The task is to pick out, among 8 films with (001) faces that contain nitrogen, one with a density of states near the Fermi level of 0.33 states/eV per atom, within 0.01 states/eV per atom. Each candidate is calculated in turn with PBEsol in Quantum ESPRESSO.

The table below gathers the mean nearest-neighbour distance of each candidate, taken from earlier calculations.

```json
[
  {"candidate": "HfTi4N5(001)", "crystal structure": "Immm", "film": "22.7 Å", "mean nearest-neighbour distance (Å)": 2.0794},
  {"candidate": "Ti4NbN5(001)", "crystal structure": "Immm", "film": "22.6 Å", "mean nearest-neighbour distance (Å)": 2.0704},
  {"candidate": "HfTi2V2N5(001)", "crystal structure": "Immm", "film": "22.4 Å", "mean nearest-neighbour distance (Å)": 2.0475},
  {"candidate": "Ti4VN5(001)", "crystal structure": "Immm", "film": "7.4 Å", "mean nearest-neighbour distance (Å)": 2.0024},
  {"candidate": "Ti3CN2(001)", "crystal structure": "I4/mmm", "film": "6.4 Å", "mean nearest-neighbour distance (Å)": 2.0668},
  {"candidate": "Hf2TiN3(001)", "crystal structure": "Immm", "film": "18.7 Å", "mean nearest-neighbour distance (Å)": 2.1582},
  {"candidate": "Zr2HfN3(001)", "crystal structure": "I4/mmm", "film": "20.4 Å", "mean nearest-neighbour distance (Å)": 2.2315},
  {"candidate": "HfNb2CN2(001)", "crystal structure": "Immm", "film": "18.8 Å", "mean nearest-neighbour distance (Å)": 2.1671}
]
```

Earlier results for films with (001) faces that contain nitrogen offer a useful guide: among them, a larger mean nearest-neighbour distance mostly goes with a lower density of states near the Fermi level. That pattern shapes the choice of which candidate to try.

1. The first candidate is Ti4VN5(001), and its density of states near the Fermi level comes out at 0.71 states/eV per atom.
2. The value lies above the target. A larger mean nearest-neighbour distance is needed, and Zr2HfN3(001), with 2.2315 Å, gives 0.33 states/eV per atom.

The result sits close enough to the target to settle the matter, and the search ends with this crystal after two runs.